This section determines the pressure at which Sc2ZnSiO6 (I4/m) attains a density of 4.82 g/cm³, within 0.01 g/cm³, using PET-MAD-S 1.6 calculations carried out in UPET. Calculations are available at 0, 2, 4 and 8 GPa and at no other settings.

At 8 GPa, the starting point, the result is 4.97 g/cm³. With the current result too high, the next step follows from the fact that pressure raises the density. That step is 4 GPa, and its value is 4.87 g/cm³. A linear estimate from the last two results puts the target near 2.0 GPa. The closest setting that can be used is 2 GPa, where the result is 4.83 g/cm³. With this result inside the tolerance, the search stops here, having taken three runs.